A target maximum zone-centre phonon frequency without LO shift among crystals that contain vanadium

Among 8 crystals that contain vanadium, we look for a maximum zone-centre phonon frequency without LO shift of 673 cm⁻¹ within 20 cm⁻¹, computing each candidate with PET-OMAD-S in UPET 0.3.1.

For each candidate, the mean nearest-neighbour distance is known from earlier calculations. The table lists these values.

```
candidate  structure  mean nearest-neighbour distance (Å)
Zr2VCN2         P3m1                               2.1821
VMoN2         P4/mmm                               2.0951
Ti2VCN2        P-3m1                               2.0859
VMo3C2            Pc                               2.0508
Nb7V            P2/m                               2.7490
VInO4       I4_1/amd                               1.7801
Nb3VCN3         Pmm2                               2.1174
VSbTe4        Pmn2_1                               2.7767
```

Among crystals that contain vanadium, a larger mean nearest-neighbour distance has mostly gone together with a lower maximum zone-centre phonon frequency without LO shift in earlier results, and the search makes use of this.

For Nb3VCN3, the first candidate, we obtain a maximum zone-centre phonon frequency without LO shift of 637 cm⁻¹. To raise the result, we pick VMo3C2, whose mean nearest-neighbour distance is smaller at 2.0508 Å. The calculation gives 724 cm⁻¹. From a linear estimate through the last two points, the target lies at a mean nearest-neighbour distance of about 2.0898 Å. Ti2VCN2, at 2.0859 Å, comes closest and returns 684 cm⁻¹. The result lies within the tolerance. We take this crystal as the answer and end the search.